### Locating a crystal with a set minimum direct gap among crystals that contain cobalt

Calculations with PBE in GPAW 26.7.0 are made for one candidate at a time to find which of 10 crystals that contain cobalt has a minimum direct gap of 0.9 eV to within 0.1 eV. Relaxation of the structures had been done separately with PBEsol.

The mean atomic mass is already known for all candidates and is listed as follows.

```
candidate  structure  mean atomic mass (u)
NaCoO2          R-3m                  28.5
InCo3SnS2       R-3m                  67.8
LiCoO2          R-3m                  24.5
NaCo2AgO4       C2/m                  39.1
AlCoO3           R-3                  26.8
CaZrCo2O6        R32                  34.5
CoAs2         P2_1/c                  69.6
VCoNiSi3         R3m                  42.1
Na2AlCoO4       C2/m                  24.5
LiCoO2        P6_3mc                  24.5
```

In earlier results for crystals that contain cobalt, mean atomic masses and minimum direct gaps mostly moved in opposite directions: a higher mean atomic mass, a smaller minimum direct gap. This trend guides the selection here.

The search begins with InCo3SnS2, for which the result is 0.4 eV.

Below target. The next candidate, VCoNiSi3, has a lower mean atomic mass of 42.1 u and returns 0.9 eV.

That matches the target of 0.9 eV, so this crystal is the one sought. The search is complete after two runs.